### Searching crystals that contain sulfur for a given elastic constant C12

In this exercise I search 13 crystals that contain sulfur for an elastic constant C12 of 68.9 GPa, within 2.0 GPa, calculating one candidate at a time with MACE-MPA-0 in MACE. The table below lists the mean nearest-neighbour distance of each candidate, taken from earlier calculations.

```
candidate   structure  mean nearest-neighbour distance (Å)
LiInS2           P3m1                               2.4327
CaLu2S4        spinel                               2.6897
LiMnS2           R-3m                               2.4808
Mg2Zn2CdS5        R3m                               2.4099
CdZnS2          I-42d                               2.4159
TlCdSbS           R3m                               2.7265
Sn4Se3S5          R3m                               2.6359
Sc2CuAgS4         I-4                               2.4096
Nb2S5          I4/mmm                               2.3522
HfMnCu2S4       I-42m                               2.3568
SnSO            P2_13                               2.3150
Mg2TiGeS6          R3                               2.3835
MgZnS2            R3m                               2.3835
```

For crystals that contain sulfur, a larger mean nearest-neighbour distance has mostly gone with a lower elastic constant C12 in earlier results, and this guides my choice.

1. I begin the search with Sn4Se3S5 and obtain 20.6 GPa.
2. Since the value is too low, I move to Nb2S5, whose mean nearest-neighbour distance is smaller at 2.3522 Å. The result is 55.4 GPa.
3. This is too low, so I take a crystal with a smaller mean nearest-neighbour distance next: SnSO, whose mean nearest-neighbour distance is 2.3150 Å. It gives 70.3 GPa.

It matches the target of 68.9 GPa within the tolerance, so this is the crystal I was looking for.